The task is to find which of 13 crystals that contain tantalum has a transverse speed of sound of 3.727 km/s, to within 0.070 km/s. The transverse speed of sound is calculated for one candidate at a time with SevenNet-0 in SevenNet.

Known values of mean atomic mass for the candidates are as follows.

```json
[
  {"candidate": "TaWMoN3 (P3m1)", "mean atomic mass (u)": 83.79},
  {"candidate": "TaNb3Se8 (P2/m)", "mean atomic mass (u)": 90.95},
  {"candidate": "Ta3Nb3As2P4 (Imm2)", "mean atomic mass (u)": 91.28},
  {"candidate": "LiTaNbAgO6 (R3)", "mean atomic mass (u)": 48.47},
  {"candidate": "Li2TaNbO6 (R-3)", "mean atomic mass (u)": 38.37},
  {"candidate": "TaMoN2 (P-3m1)", "mean atomic mass (u)": 76.23},
  {"candidate": "Ta2VMoO8 (Cm)", "mean atomic mass (u)": 53.07},
  {"candidate": "TaNb3Co12 (Pmm2)", "mean atomic mass (u)": 72.93},
  {"candidate": "Ti3TaC4 (Pm-3m)", "mean atomic mass (u)": 46.57},
  {"candidate": "ScTa2GaO8 (Cm)", "mean atomic mass (u)": 50.38},
  {"candidate": "TaCo3Ru3Mo (P-4m2)", "mean atomic mass (u)": 94.61},
  {"candidate": "Hf2TaNi2Si3 (Cm)", "mean atomic mass (u)": 92.45},
  {"candidate": "TiTaCo9W (P4mm)", "mean atomic mass (u)": 78.59}
]
```

The selection draws on earlier results for crystals that contain tantalum, in which a higher mean atomic mass has mostly been accompanied by a lower transverse speed of sound.

The first calculation, for TaMoN2, yields 3.346 km/s. The value falls short of the target. We therefore moved to Ta2VMoO8, whose mean atomic mass is lower at 53.07 u, and obtained 2.400 km/s. Ta2VMoO8 went the wrong way, against the expected trend. Evidently the mean atomic mass does not decide the matter alone. Next comes Li2TaNbO6, chosen for its lower mean atomic mass of 38.37 u because the last result was too low, and it yields 3.744 km/s. That matches the target of 3.727 km/s, so this is the crystal being looked for.